Question: which of 15 crystals that contain lead has a band gap of 3.0 eV, within 0.1 eV? The band gap is calculated for one candidate at a time, with PW91 in GPAW 26.7.0. Relaxation of the structures was done separately, with PBE, before the runs listed here. Candidates with their known mean atomic mass:

| candidate | structure | mean atomic mass (u) |
|---|---|---|
| BaV2PbSe6 | P-6m2 | 92 |
| SrPbBi4O8 | Amm2 | 90 |
| Si2Sn3Pb3 | P3m1 | 129 |
| SrZrSnPbO6 | Pm | 60 |
| Ca3PbO | Pm-3m | 69 |
| Li4GaAu2Pb | R3m | 87 |
| Ti2SnPb3O9 | P-3m1 | 65 |
| CsPbI2Cl | Pmmm | 126 |
| Mg3PbF8 | Cmmm | 36 |
| ZrHfPb2O6 | R3m | 78 |
| Ba2ZrPbO6 | P4/mmm | 67 |
| LiLaHf3PbO9 | P3m1 | 69 |
| ZrSnPb2O6 | Fm-3m | 72 |
| CdPb5Se2S4 | C2/m | 120 |
| Pb2SbBr | P4/mmm | 154 |

Choice of candidate uses a trend from earlier results: among crystals that contain lead, those with a higher mean atomic mass mostly have a smaller band gap. For CdPb5Se2S4, taken first, the band gap is 0.8 eV. To bring the value up, LiLaHf3PbO9 is chosen (mean atomic mass 69 u, lower). Result: 3.5 eV. The last two results, joined by a straight line, point to a mean atomic mass of about 78 u. Taking ZrHfPb2O6, at 78 u, gives 3.0 eV. Match found. The search ends with this crystal.